The question here is which of 15 crystals that contain vanadium has a maximum lasting d-shell moment of 2.821 μB, within 0.040 μB. The maximum lasting d-shell moment is calculated for one candidate at a time with PBEsol+DMFT in w2dynamics. Prior to the calculations reported here, each structure was relaxed with r2SCAN. DMFT describes the paramagnet at 600 K. Values of the maximum instantaneous d-shell moment, known from earlier calculations, are collected below for all candidates.

| candidate | max. instantaneous moment of a d shell (μB) |
|---|---|
| VS (I4_1md) | 1.908 |
| Zr2V2SeS7 (Cm) | 1.930 |
| TiVB2 (Amm2) | 1.798 |
| HfTaVN3 (P-6) | 1.715 |
| VMoC (P2/m) | 1.780 |
| VN (WC type) | 1.666 |
| TiVGe (P4/nmm) | 1.848 |
| VGe (P2_13) | 1.911 |
| VMnGaNi (F-43m) | 1.981 |
| Zr2VC3 (P-3m1) | 1.734 |
| TiVO4 (I4_1md) | 1.573 |
| VGe2 (I4/mmm) | 1.903 |
| VIr (Cmmm) | 1.839 |
| Ta2V2Si4AsP3 (I4mm) | 1.787 |
| VAg3 (P4/mmm) | 3.164 |

Among crystals that contain vanadium, a larger maximum instantaneous d-shell moment has mostly gone with a larger maximum lasting d-shell moment in earlier results, and the choice of candidates follows this. First, VN is calculated, giving a maximum lasting d-shell moment of 0.037 μB. To bring the value up, the next candidate is VAg3, whose maximum instantaneous d-shell moment is larger at 3.164 μB. The result is 2.834 μB. With this result inside the tolerance, the search among crystals ends after two runs.